Among 11 crystals that contain strontium, one with a minimum direct gap of 1.247 eV, within 0.200 eV, was sought. Candidates were calculated one after another with PBEsol, using VASP 6.6.1. The formation energy of each candidate, known from earlier calculations, was as follows.

\begin{tabular}{lr}
\hline
candidate & formation energy (eV/atom) \\
\hline
BaSr2Ti3O9 (P-3m1) & -3.273 \\
Sr2Br2O (Cmmm) & -2.369 \\
SrCa2P2 (P-3m1) & -1.145 \\
SrWS4 (I4\_1/a) & -0.951 \\
Sr3PbF8 (C2/m) & -3.565 \\
SrHfSe3 (P4mm) & -1.443 \\
Sr2HfSnN4 (C2/m) & -0.942 \\
CsSrCl3 (Cm) & -2.328 \\
NaSr2AuO4 (P4/mmm) & -1.891 \\
BaSrO2 (P4/mmm) & -2.638 \\
SrCaTaAlO6 (F-43m) & -3.170 \\
\hline
\end{tabular}

The choice of candidates followed earlier results for crystals that contain strontium, in which a higher formation energy mostly came with a smaller minimum direct gap. For the first candidate, Sr2Br2O, the result was 3.521 eV. The result was too high, so a crystal with a higher formation energy was taken next: SrWS4, whose formation energy is -0.951 eV/atom. It gave 1.144 eV. After two runs, SrWS4 gave 1.144 eV, which met the target.